The task is to find the biaxial strain in the (0001) plane at which the maximum zone-centre phonon frequency without LO shift of TaNb2N3 (R32) reaches 620.6 cm⁻¹, within 2.0 cm⁻¹. Calculations with PBEsol in VASP 6.6.1 answer this. Calculations are available only at -3, -2, -1 and 0 %.

Run 1 is at 0 % and gives 575.0 cm⁻¹. The first run used an extreme setting. Its value was too low. Only settings on one side remain. The next run uses -1 %. It gives 590.6 cm⁻¹. The straight line through the last two points gives -2.9 %. The nearest possible setting is -3 %. There the value is 620.3 cm⁻¹. This is within the tolerance. The search ends here.

The following table repeats the runs from the text. Their order matches the order in which they were made.

```
strain (%)  max. phonon at Γ, no LO shift (cm⁻¹)
0                                          575.0
-1                                         590.6
-3                                         620.3
```